Our question concerns BiSb3Te6 (single layer): what biaxial strain in its plane brings its electron affinity to 4.645 eV, give or take 0.020 eV? To find out, we run PBEsol calculations in VASP. Keep in mind that runs are available only at 0, +1, +2 and +3 %, so the answer has to be one of these values.

At 0 %, where we start, the calculation gives 4.346 eV. Run one took an extreme setting and fell short. Settings on one side are all that is left. Trying +1 % gives 4.499 eV. The linear estimate based on the last two runs is about +2.0 %. Since +2 % is the nearest setting we have, we run there and find 4.652 eV. Since the value now falls within the tolerance, no further runs are needed, and the search finishes after three runs.